# Share of Hg replaced by Zn as a route to a target volume per atom in HgTe (zinc blende)

At what share of Hg replaced by Zn does the volume per atom of HgTe (zinc blende) reach 29.14 Å³ within 0.30 Å³? Runs with PBEsol+D3(BJ)-ATM in the unnamed plane-wave code settle this. Calculations are available only at 0, 25, 50, 75 and 100 %, so the answer must be chosen from these settings.

At 75 %, the starting point, the result is 28.48 Å³.

This is too low, and one run does not show which way to go, so a second run follows at 50 %. It gives 30.01 Å³. The search ends without a match. Neighbouring settings 50 % and 75 % give results on either side of 29.14 Å³, neither within the tolerance. Of the two, 75 % comes closest with 28.48 Å³. Interpolating linearly between them gives about 64 % for the target.